We search among 14 crystals that contain scandium for one with an effective electron mass of 1.189 mₑ within 0.040 mₑ, computing one candidate at a time with PBEsol in the unnamed code.

Before the search starts, we list the band gap of each candidate from earlier calculations.

```
candidate,structure,band gap (eV)
Sc2AgAuO4,P-6m2,1.6
YSc2Ga2InN6,Cm,1.3
ScInSi2O7,C2,3.6
LuScNb2O8,I-4m2,3.6
Sr2ScNbO6,Fm-3m,2.8
LaLuSc2O6,R3,4.3
ScGaO3,Pmn2_1,3.0
Sc2Ga5InN8,P-42m,2.0
Lu2ScAlO6,P-6m2,2.9
ScGaIn2O6,R3,2.4
ScPSe2S2,C2,0.8
Y2Sc4AlGaN8,Cmmm,0.4
LaY2ScO6,P3m1,3.5
ScBN2,Pmc2_1,1.2
```

For crystals that contain scandium, earlier results link a larger band gap with a larger effective electron mass in most cases. The next choice relies on this. The search opens with LaY2ScO6. Its effective electron mass is 1.317 mₑ. The result lies above the target. We move to a smaller band gap and choose ScGaO3 (3.0 eV), which yields 1.182 mₑ. This crystal matches the target of 1.189 mₑ, and the search stops after two runs.